Calculations with PBEsol, performed in VASP, are used to determine the pressure at which the lattice parameter a of GaSb (zinc blende) equals 6.01 Å to within 0.01 Å. Within this study, a crystal can be evaluated at 0, 1, 2, 3 and 4 GPa only.

The first run, at 0 GPa, gives 6.11 Å. The result up to this point is too high. Given that pressure usually shortens the lattice parameters, the setting 2 GPa is examined next. It gives 6.04 Å. The last two results, joined by a straight line, point to about 2.9 GPa. Calculation at the nearest available setting, 3 GPa, returns 6.01 Å. This agrees with the target of 6.01 Å within the tolerance, and the search ends after three runs.